# Matching a desired ionisation energy within a set of films with (0001) faces

The task is to find, among 15 films with (0001) faces, a crystal whose ionisation energy is 5.17 eV, allowing a deviation of 0.10 eV. We calculate the candidates one after another with PBE0@PBE in GPAW 26.7.0. Before these calculations were made, the structures were relaxed with PBE. The following table gives the band gap for every candidate. These values were obtained in earlier calculations.

```
candidate	crystal structure	film	band gap (eV)
Si5Se2O8(0001)	–	9 Å, Se at the surface	4.295
Si2SeO3(0001)	–	7 Å, Se at the surface	4.257
SiO2(0001)	–	9 Å, O at the surface	6.273
Si3N4(0001)	P6_3/m	7.3 Å	4.015
AlGaO3(0001)	R-3	13.4 Å	6.057
La2O3(0001)	P-3m1	6.2 Å	6.136
YIn3O6(0001)	–	10 Å, Y at the surface	3.925
In2S3(0001)	R-3c	8.9 Å	3.372
Li3Sb(0001)	P6_3/mmc	4.2 Å	2.400
SiGe(0001)	R-3m	19.4 Å, H-capped	2.007
Ga2O3(0001)	R-3c	4.5 Å	4.678
GaInO3(0001)	R-3	14.3 Å	3.772
Al2O3(0001)	R-3c	6.6 Å	7.344
Ge3N4(0001)	–	8 Å, N at the surface	2.581
Si5S2O8(0001)	–	9 Å, S at the surface	4.904
```

For films with (0001) faces, earlier results suggest a simple rule: where the band gap is larger, the ionisation energy is mostly higher as well. We let this rule guide the search.

A first calculation is made for Ge3N4(0001). The result is 7.15 eV. This is too high, so we next choose a crystal with a smaller band gap: SiGe(0001), whose band gap is 2.007 eV. It gives 5.19 eV. This is the crystal we were looking for, and the search ends here after two runs.